Selecting among crystals of space group P4/mmm that contain oxygen by maximum zone-centre phonon frequency without LO shift

The aim is to find, among 12 crystals of space group P4/mmm that contain oxygen, one whose maximum zone-centre phonon frequency without LO shift equals 835.72 cm⁻¹ within 10.00 cm⁻¹. Candidates are calculated one at a time with PBEsol, using VASP.

The following table lists the bulk modulus of the candidates, taken from earlier calculations.

```
candidate  bulk modulus (GPa)
K2TaNbO6                197.1
LuMgNO                  167.0
LuYAl2O6                218.8
Sr2ZrTiO6               173.5
SrAgO2                  106.3
Ba2ScTaO6               159.4
LuGa2BiO6               196.9
WTeO6                   219.5
NaLaTi2O6               192.2
Sr2TiNbO6               185.7
Ca6GeSnO2                61.6
RbScHf2O6               150.3
```

Earlier results for crystals of space group P4/mmm that contain oxygen link a higher bulk modulus to a higher maximum zone-centre phonon frequency without LO shift in most cases, and the candidates are chosen accordingly. For Sr2TiNbO6, the first candidate, the maximum zone-centre phonon frequency without LO shift comes out as 748.00 cm⁻¹. To raise the result, we select LuYAl2O6, with a higher bulk modulus of 218.8 GPa. Its value is 838.75 cm⁻¹. The search ends with LuYAl2O6, whose result of 838.75 cm⁻¹ agrees with 835.72 cm⁻¹ within the tolerance.